The search seeks, among 10 crystals that contain germanium, one with a longitudinal speed of sound of 5.0 km/s to within 0.1 km/s, calculating each candidate in turn with PET-OMat-S in UPET.

Earlier calculations give the following volumes per atom for the candidates.

| candidate | structure | volume per atom (Å³) |
|---|---|---|
| Ti3CoPt2Si2Ge | Amm2 | 14.68 |
| Pd3PtSi2Ge2 | Cmc2_1 | 15.92 |
| Li2CuGe | F-43m | 13.20 |
| Ge2SnN4 | Cc | 12.92 |
| SrCdGe | P-6m2 | 28.35 |
| CoPd3Si2Ge2 | P4mm | 14.47 |
| Pd2SiGe | P2_1/c | 15.86 |
| Ni4SiGeO8 | F-43m | 9.91 |
| Ag4SiGeS6 | P1 | 22.28 |
| Cr3Ge2 | P-6m2 | 14.16 |

The choice is guided by earlier results for crystals that contain germanium, in which the longitudinal speed of sound is mostly lower where the volume per atom is larger. Cr3Ge2 is taken first and gives 4.7 km/s. Too low, so the search turns to a smaller volume per atom, choosing Ge2SnN4 (12.92 Å³), which gives 6.4 km/s. To lower the result, Li2CuGe, with a larger volume per atom of 13.20 Å³, is calculated next: 5.0 km/s. This crystal is therefore the one sought, and the search ends.